Here is how I searched 12 crystals of space group P4/mmm that contain phosphorus for a transverse speed of sound of 1.934 km/s, to within 0.090 km/s. Each candidate was calculated separately with PBEsol in Quantum ESPRESSO.

These are the candidates, each with its known mean atomic mass:

\begin{tabular}{lr}
\hline
candidate & mean atomic mass (u) \\
\hline
Y2SbP & 83 \\
TiNbPC & 46 \\
Sc2SbP & 61 \\
La2PSe & 97 \\
LaScP2 & 61 \\
La2SbP & 108 \\
AlPt5P & 148 \\
InPt5P & 160 \\
Y2AsP & 71 \\
Zr2PC & 56 \\
SrCaPCl & 49 \\
Sc2AsP & 49 \\
\hline
\end{tabular}

From what we already know about crystals of space group P4/mmm that contain phosphorus, a lower transverse speed of sound usually comes with a higher mean atomic mass. That guided the next pick. First up was SrCaPCl, at 3.127 km/s. That was too high. I tried La2SbP next, with a mean atomic mass of 108 u, which is higher, and found 2.516 km/s. The result exceeded the target, and a candidate with a higher mean atomic mass was chosen, AlPt5P at 148 u. This gave 2.258 km/s. Too high. Next I took InPt5P, whose mean atomic mass is higher (160 u), and got 1.990 km/s. So this one fits, and I did not need to look further.